Which strain along [001] under uniaxial stress brings the transverse strain of Sr2TiNbO6 (P4/mmm) to 0.321 %, give or take 0.040 %? The answer comes from PBEsol calculations in CP2K 2026.2. Results are available for -2, -1, +1 and +2 %, and nowhere in between.

A first calculation at +2 % yields −0.384 %. The value so far is too low. Since a crystal that is stretched in one direction usually shrinks across it, the next run uses −1 %, which gives 0.201 %.

A straight line through the last two runs reaches the target at about −1.6 %. The nearest available setting is −2 %, which gives 0.408 %. Neither −2 % nor −1 % gives a result within the tolerance, even though these neighbouring settings enclose the target of 0.321 %. The better of the two is −2 %, at 0.408 %. A linear estimate between them puts the target at about −1.6 %.